## Tuning the Fermi velocity of ZnSiN2 (P-6m2) by pressure

To find the pressure at which ZnSiN2 (P-6m2) had a Fermi velocity of 4.14 ×10⁵ m/s, within 0.02 ×10⁵ m/s, a series of LDA calculations was run in CP2K. Only the settings 0, 1.5, 3 and 6 GPa were available for the runs.

The first run, at 6 GPa, gave 4.32 ×10⁵ m/s. At the outermost setting the value was too high. This left the settings on one side only, and of these 1.5 GPa was taken next. It gave 4.08 ×10⁵ m/s. Drawing a straight line through the last two results placed the target near 2.6 GPa. The closest setting available was 3 GPa, and it gave 4.18 ×10⁵ m/s. For 1.5 GPa and 3 GPa, two neighbouring settings, the results enclosed the target of 4.14 ×10⁵ m/s without either coming within the tolerance. I therefore recorded 3 GPa as the closest, with 4.18 ×10⁵ m/s. Along a straight line between the two results, the target was reached at about 2.4 GPa.